Aim: among 8 crystals that contain gallium, find one with a minimum direct gap of 2.82 eV, within 0.08 eV. Candidates are calculated one by one with PW91 in PySCF 2.15.1. Before these calculations, the crystal structures had been relaxed with PBEsol. The mean atomic mass of each candidate is already known:

```
candidate          mean atomic mass (u)
GaAlAs2 (P-4m2)                      62
GaAlP2 (P-4m2)                       40
Sc2GaN3 (P-3m1)                      34
AlGa3As2P2 (P3m1)                    56
GaAlSb2 (P-4m2)                      85
Ga3AlN4 (P3m1)                       37
Sr2TaGaO6 (Fm-3m)                    52
GaAlN2 (P-4m2)                       31
```

For crystals that contain gallium, earlier results suggest that the minimum direct gap is mostly smaller where the mean atomic mass is higher, so the choice follows the mean atomic mass.

GaAlAs2 comes first. Its minimum direct gap is 1.13 eV.

To go up, the next choice is Sc2GaN3, whose mean atomic mass of 34 u is lower. It gives 2.01 eV.

The result is too low. Next comes GaAlN2, whose mean atomic mass is lower (31 u). It gives 2.80 eV.

This crystal is the one the search was looking for.